**Matching a required volume per atom within a set of crystals that contain tin**

Using r2SCAN in the unnamed code, the volume per atom is calculated for one candidate after another, in order to find which of 11 crystals that contain tin reaches 18.4 Å³ within 0.9 Å³.

The table below lists the mean atomic mass of each candidate, which is already known.

\begin{tabular}{lrr}
\hline
candidate & structure & mean atomic mass (u) \\
\hline
Sn9Pb & C2 & 128 \\
Ge2SnO6 & C2/c & 40 \\
Ti2Sn & P6\_3/mmc & 71 \\
Sr2TiSnO6 & P4/mmm & 44 \\
HfSiSn2O8 & Cmmm & 48 \\
SrSc2SnO6 & R32 & 39 \\
Sr4GeSnO8 & C2/m & 48 \\
Cs3SnPb2Br9 & P-3m1 & 110 \\
CdSnP2 & I-42d & 73 \\
Cs4Sn4Br5Cl7 & Pm & 83 \\
Mo3Sn & Pm-3n & 102 \\
\hline
\end{tabular}

Among crystals that contain tin, a higher mean atomic mass has in earlier results mostly gone with a larger volume per atom, and the search is guided accordingly.

1. The search begins with Sr2TiSnO6. Its volume per atom is calculated to be 12.7 Å³.
2. The result lies below the target. The next choice is therefore Ti2Sn, whose mean atomic mass of 71 u is higher. Its result is 18.1 Å³.

This crystal therefore satisfies the condition, and the search ends after two runs.